The aim is to find a crystal among 10 indium vacancies whose defect formation energy is 2.5 eV, accurate to 0.2 eV. Candidates are run one at a time with PET-OMat-S in UPET.

The table below lists the outward shift of the neighbours for each candidate, taken from earlier calculations.

```
candidate   crystal structure                                             defect  mean outward shift of neighbours (Å)
ScAl2InO6                  R3                       In vacancy, cell of 39 atoms                                 0.136
AlGa3In2N6               P3m1         In vacancy (site 1 of 2), cell of 35 atoms                                 0.061
InPd5As                P4/mmm                       In vacancy, cell of 27 atoms                                -0.024
ZnIn2S4                     –  In vacancy (4-fold site), sheet, cell of 27 atoms                                -0.168
GaIn3Cu4O8              P-3m1         In vacancy (site 2 of 2), cell of 47 atoms                                 0.264
AlGaIn3Sb5                R3m         In vacancy (site 1 of 3), cell of 39 atoms                                -0.411
GaInCdO4                 Imma                       In vacancy, cell of 27 atoms                                 0.157
InSb                    I-4m2                       In vacancy, cell of 31 atoms                                -0.014
ScInCS                   P3m1                       In vacancy, cell of 35 atoms                                 1.020
GaIn4As5                  R3m         In vacancy (site 2 of 4), cell of 29 atoms                                -0.284
```

The choice is guided by earlier results for indium vacancies, in which candidates with a larger outward shift of the neighbours mostly have a higher defect formation energy. The search begins with the In vacancy in ScAl2InO6, giving 7.5 eV. This is above the target, so we move to a crystal with a smaller outward shift of the neighbours, namely the In vacancy in AlGaIn3Sb5 (-0.411 Å), which gives 1.9 eV. The linear estimate from the last two results is an outward shift of the neighbours of about -0.352 Å. The closest remaining candidate is the In vacancy in GaIn4As5, at -0.284 Å, which gives 3.0 eV. We have stopped the search here. The closest value we found was 3.0 eV, for the In vacancy in GaIn4As5, whereas the results to date and the guiding rule put the outward shift of the neighbours of the wanted crystal between -0.411 Å and -0.284 Å. None of the candidates not yet tried lies within that window.